The search covered 16 crystals of space group Immm, and the aim was a volume per atom of 9.895 Å³, within 0.400 Å³. The volume per atom was obtained for each candidate in turn with SevenNet-l3i5 in SevenNet.

Before the search, the mean atomic mass of every candidate was available. These values are listed in the table that follows.

```
candidate,mean atomic mass (u)
Ni2Pt,104
Mg2SnO3,36
In3P2N,70
Zr2GeSnO8,42
HfTiV2O8,38
TiSiSn2O8,37
Ag3SF2,66
HfGe3O8,44
Zr3GeO8,40
Ti2SiGeO8,27
WMo3Si8,58
Al2BN3,18
CaHf4Zn2SnO12,60
Zr2HfO6,51
Fe4Ni3,57
GaSbTe3,115
```

The selection was guided by earlier results for crystals of space group Immm, in which the volume per atom was mostly larger where the mean atomic mass was higher.

1. The first crystal calculated was Ag3SF2. Its volume per atom came out at 16.478 Å³.
2. Since the result was too high, the search moved to Mg2SnO3, a crystal with a lower mean atomic mass of 36 u. Its value was 11.977 Å³.
3. A linear estimate from the last two results placed the target near a mean atomic mass of 22 u. The closest remaining candidate was Al2BN3, with 18 u, which gave 7.409 Å³.
4. A straight line through the two most recent results met the target at a mean atomic mass of about 28 u. Since Ti2SiGeO8 came nearest with 27 u, it was taken next and gave 9.784 Å³.

The crystal examined last was accordingly the one being looked for.